Calculations with PBE in VASP 6.6.1 are used to find the strain along [001] under uniaxial stress at which the maximum zone-centre phonon frequency without LO shift of Ge3SnO8 (Cmmm) equals 782.0 cm⁻¹ to within 0.5 cm⁻¹. The available settings are limited to -4.5, -3, -1.5 and 0 %, and no runs are possible in between.

A first run at 0 % gives a value of 772.9 cm⁻¹. With -3 %, the next run gives 778.5 cm⁻¹. This follows from the first run, which used the outermost setting and returned a value that was too low, so only one side of the range was left to search. Fitting a straight line to the last two results puts the target near -4.9 %. A run at -4.5 %, the nearest available setting, yields 781.9 cm⁻¹. The search ends here, since the result is close enough to the target. Total: three runs.